The aim is to find the share of Ge replaced by Si at which the volume per atom of Ge3C (P-4m2) reaches 14.562 Å³, within 0.080 Å³. Calculations with PBEsol in GPAW are used to answer this. Calculations are available only at the settings 0, 33.3, 66.7, 83.3 and 100 %.

A first calculation at 33.3 % gives a value of 16.404 Å³.

Since the result is too high and its dependence on the setting is not yet known, a second calculation is made at 66.7 %, giving 15.039 Å³.

A straight line through the last two runs reaches the target at about 78 %. The nearest available setting is 83.3 %, which gives 14.806 Å³.

Since the previous step was in the right direction but too short, the search goes further, to 100 %, where the result is 14.608 Å³.

This meets the target of 14.562 Å³ within the tolerance, and the search concludes after four runs.